# Selection among crystals of four elements by effective electron mass

Which of the 14 crystals of four elements has an effective electron mass of 0.25 mₑ, to within 0.03 mₑ? Calculations with LDA in GPAW answer this, taking one candidate at a time. All calculations use structures previously relaxed with PBEsol.

Values of band gap for the candidates, from earlier calculations:

```
candidate     structure  band gap (eV)
Mg3Zn2CdO6           P1            1.6
Li2Ga2TeO3           C2            1.8
Ca2TiGeN4           I-4            2.7
KLaSn2O6         P4/mmm            1.4
HfSiGe2O8          Immm            2.3
SiGeSn2O8          Pmmm            1.0
Mg2SiGeN4            Pc            3.5
LuYSc2O6             R3            4.1
Sr2ZrSnO6          I4/m            4.0
LiGaSiO4           C2/m            3.5
Nb2Sn2Pb4O13       Imm2            1.4
Rb2IBrO6            R3m            3.0
ZnBeHgTe3          P3m1            0.4
Cs2AgBiCl6        Fm-3m            1.5
```

The choice is guided by earlier results for crystals of four elements, in which a larger band gap was mostly accompanied by a larger effective electron mass. The first candidate is KLaSn2O6, with an effective electron mass of 0.21 mₑ. The result falls short of the target. The next candidate has a larger band gap: Mg3Zn2CdO6 (1.6 eV), giving 0.26 mₑ. With 0.26 mₑ, Mg3Zn2CdO6 meets the target of 0.25 mₑ after two runs.